**Matching a wanted ionisation energy among films that contain tantalum**

This search runs through 9 films that contain tantalum, one PBEsol calculation in VASP 6.6.1 at a time, until an ionisation energy of 5.7 eV, within 0.1 eV, turns up.

Earlier work has calculated the mean nearest-neighbour distance for all candidates. The table lists them.

```
candidate         crystal structure    film  mean nearest-neighbour distance (Å)
LaTaO4(001)                    C2/m  14.2 Å                                 2.00
TaNbO5(010)                  P2_1/m   5.7 Å                                 1.87
TaVO5(010)                   P2_1/m   3.7 Å                                 1.77
Ta3N5(001)                     Cmcm  15.4 Å                                 1.97
TaAsO(010)                   P2_1/c   5.6 Å                                 2.11
Li2TaSbO6(11-20)                R-3   7.8 Å                                 1.92
TaCrO4(010)                    Cmmm   6.6 Å                                 1.92
TaGe2Sb(11-20)                  R3m   3.7 Å                                 2.51
Li4TaAlO6(010)                 Amm2  15.5 Å                                 1.86
```

Earlier results for films that contain tantalum show that those with a larger mean nearest-neighbour distance mostly have a lower ionisation energy. This trend guides the choice of candidates. For TaVO5(010), the first candidate, the calculation returns 6.9 eV. To bring the value down, we try LaTaO4(001), with a mean nearest-neighbour distance of 2.00 Å, which is larger. It returns 6.2 eV. A straight line through the last two results puts the target at a mean nearest-neighbour distance of about 2.16 Å. Of the remaining candidates, TaAsO(010) comes nearest with 2.11 Å, and it gives 4.7 eV. The search rule and the data collected over three runs agree on where to look: a mean nearest-neighbour distance between 2.00 Å and 2.11 Å. The list of untried candidates, however, holds nothing in that interval, and the search ends there. Of all the crystals tested, LaTaO4(001) comes closest, with 6.2 eV.